# Matching a desired minimum direct gap among crystals of space group Cm

Which of 12 crystals of space group Cm has a minimum direct gap of 0.465 eV, within 0.080 eV? To find out, the minimum direct gap is calculated with LDA in CP2K, one candidate at a time. Each candidate's volume per atom has been calculated before, and those values are collected below.

```
candidate    volume per atom (Å³)
Sc3BiTe5Se                  28.44
Ga3AlN4                     10.96
Bi4Te3S3                    28.50
Ga3AsP2                     20.50
Cd5HgTe6                    33.60
AlGa2InO6                   10.75
GaB5P2N4                    12.26
AlCuI3Br                    28.48
Zn4Te3S                     25.05
MgZn3O4                     11.58
Mg2ZnCdSeS3                 22.69
Si5Ge7                      20.79
```

The choice is guided by a trend seen in earlier results for crystals of space group Cm: those with a larger volume per atom mostly have a smaller minimum direct gap.

1. The first candidate is MgZn3O4, and its minimum direct gap comes out at 1.228 eV.
2. That is too high, so the next candidate should have a larger volume per atom: Ga3AsP2, with 20.50 Å³. It gives 0.994 eV.
3. Since the value is above the target, the search moves to a crystal with a larger volume per atom, namely Zn4Te3S (25.05 Å³), which gives 0.600 eV.
4. A linear estimate places the target at a volume per atom of around 26.61 Å³, so the next candidate is Sc3BiTe5Se, whose volume per atom is 28.44 Å³. It gives 0.483 eV.

The result sits close enough to the target to settle the matter, and the search ends with this crystal after four runs.